The task is to find, among 17 crystals of space group P-6m2, a crystal with a bulk modulus of 354 GPa, within 10 GPa. Candidates are calculated one after another with PBEsol in the unnamed plane-wave code.

The table below lists the mean nearest-neighbour distance of every candidate, taken from earlier calculations.

\begin{tabular}{lr}
\hline
candidate & mean nearest-neighbour distance (Å) \\
\hline
Zr5C2N3 & 2.314 \\
TaNbCN & 2.214 \\
Nb2WCN2 & 2.181 \\
Mn2CoIrGe2 & 2.426 \\
TiTaCu2 & 2.719 \\
TaNbN2 & 2.193 \\
HfNb5N6 & 2.195 \\
SrCdSi & 2.856 \\
LuSc2AlO6 & 2.004 \\
PtRu5 & 2.614 \\
WMo2C3 & 2.183 \\
WMo7N8 & 2.143 \\
AlGaIn2S6 & 2.429 \\
Ni2AsP & 2.351 \\
AlAg & 2.782 \\
Al2CuAg & 2.610 \\
ZrNi6Si4 & 2.299 \\
\hline
\end{tabular}

The choice is guided by earlier results for crystals of space group P-6m2, which show that those with a larger mean nearest-neighbour distance mostly have a lower bulk modulus.

1. The first candidate is Mn2CoIrGe2, and its bulk modulus comes out as 175 GPa.
2. The result falls short of the target. The next candidate therefore has a smaller mean nearest-neighbour distance: WMo7N8 (2.143 Å), which gives 384 GPa.
3. A linear estimate from the last two results suggests a mean nearest-neighbour distance of about 2.184 Å. The closest remaining candidate is WMo2C3, at 2.183 Å, which yields 385 GPa.
4. This departs from the rule of thumb: WMo2C3 lies further from the target. The mean nearest-neighbour distance is thus not the only factor, and the search proceeds. Since the value lies above the target, ZrNi6Si4 follows, with its larger mean nearest-neighbour distance of 2.299 Å. It yields 206 GPa.
5. A straight line through the last two results puts the target at a mean nearest-neighbour distance of about 2.203 Å. Of the remaining candidates, HfNb5N6 comes nearest (2.195 Å), and it gives 330 GPa.
6. This is too low, so a crystal with a smaller mean nearest-neighbour distance is chosen next: TaNbN2, with a mean nearest-neighbour distance of 2.193 Å. It gives 353 GPa.

With this value the target of 354 GPa is met within the tolerance, and this crystal is taken as the one sought.